### Screening crystals of space group R-3m that contain oxygen for a target band gap

We search 10 crystals of space group R-3m that contain oxygen for a band gap of 1.63 eV, allowing 0.10 eV. The candidates are calculated one after another with revTPSS, using VASP 6.6.1. Earlier calculations give the mean nearest-neighbour distance of each candidate, as listed in the table below.

| candidate | mean nearest-neighbour distance (Å) |
|---|---|
| HfTiO4 | 2.1062 |
| Na2CdSe2O6 | 1.9100 |
| LiCoO2 | 1.9636 |
| Rb2CdSe2O6 | 2.0140 |
| AgBiO2 | 2.1469 |
| K2CdSe2O6 | 1.9813 |
| Tl2CdSe2O6 | 1.9943 |
| HfGeO4 | 2.1172 |
| Ca2MgP2O8 | 1.6965 |
| Cs2CdSe2O6 | 2.0545 |

Earlier results for crystals of space group R-3m that contain oxygen show that those with a larger mean nearest-neighbour distance mostly have a smaller band gap. This guides the choice.

First, Tl2CdSe2O6 is calculated. The result is 3.07 eV. The result is above the target. We therefore turn to a crystal with a larger mean nearest-neighbour distance, namely HfGeO4 (2.1172 Å), and obtain 1.54 eV. Since this result lies within the tolerance, this crystal is the one sought.